Among 13 crystals that contain manganese, one with a bulk modulus of 108.7 GPa is wanted, to within 4.0 GPa. The bulk modulus is obtained for each candidate in turn with rVV10, using the unnamed code.

For each candidate, the volume per atom is already known from previous calculations and is tabulated below.

| candidate | volume per atom (Å³) |
|---|---|
| MnGeTe3 (R-3) | 28.5 |
| MnZnCl4 (C2/m) | 22.2 |
| MnI2 (C2/m) | 33.5 |
| MnZnBr2Cl2 (C2/m) | 24.5 |
| MnGa2S4 (P-3m1) | 21.3 |
| MnCl2 (CdI2 type) | 22.8 |
| MgMnBr2Cl2 (C2/m) | 25.1 |
| MnCl2 (R-3m) | 22.7 |
| MnFePBr (Pmm2) | 18.6 |
| MnBr2 (R-3m) | 26.8 |
| MnCoBr2Cl2 (C2/m) | 24.1 |
| MnNiBr2Cl2 (C2/m) | 23.6 |
| La2MnCdO6 (R-3) | 13.3 |

Earlier results for crystals that contain manganese show that those with a larger volume per atom mostly have a lower bulk modulus. This trend, which holds for crystals that contain manganese, guides the choice of candidates. The search starts with MnBr2, which gives 23.7 GPa. The value is too low. A crystal with a smaller volume per atom is taken next, La2MnCdO6 (13.3 Å³), and gives 136.9 GPa. Joining the last two results by a straight line gives a volume per atom of about 16.7 Å³ for the target. MnFePBr, with 18.6 Å³, is the closest of those remaining and gives 42.6 GPa. The search was closed after three runs without a match. On the results so far and the rule guiding the search, the crystal sought should have a volume per atom between 13.3 Å³ and 18.6 Å³, yet none of the untried candidates falls within that interval. The closest value found was that of La2MnCdO6, at 136.9 GPa.